The share of Zr replaced by Nb is sought at which ZrC (rock salt) has a volume per atom of 13.04 Å³ within 0.09 Å³. Each run is a PBE calculation in VASP. The choice of setting is restricted to 0, 33.3, 66.7 and 100 %.

At 33.3 %, the first result is 12.39 Å³.

This is too low, and one run does not show which way to go, so a second run follows at 0 %. It gives 13.07 Å³.

This meets the target within the tolerance, and no further runs are needed.